The search is for one of 11 crystals that contain boron with a formation energy of -1.3297 eV/atom, give or take 0.0500 eV/atom. Each candidate is calculated in turn with PET-MAD-S 1.6 in UPET 0.3.1. From previous calculations, the candidates have these values of volume per atom:

```
candidate    structure  volume per atom (Å³)
MgTiB4            Immm                  8.96
Mo3B2           P4/mbm                 11.43
Ga2BP3              Cc                 16.89
ScAl3B2N6           Cm                 10.21
ThWB4             Cmmm                 11.17
InBSbAs             Pm                 22.86
BN         zinc blende                  5.86
GaBSb2             R3m                 23.13
LuB4            P4/mbm                  9.75
ScHfB2          Pmc2_1                 13.12
In3BAs2P2           Cm                 22.79
```

Earlier results for crystals that contain boron offer a useful guide: those with a larger volume per atom mostly have a higher formation energy as well.

Our first calculation, for ScHfB2, gives -0.7160 eV/atom. That is too high, so the next pick has a smaller volume per atom: BN, at 5.86 Å³. It gives -1.3627 eV/atom. This crystal fits the target of -1.3297 eV/atom, and the search ends here.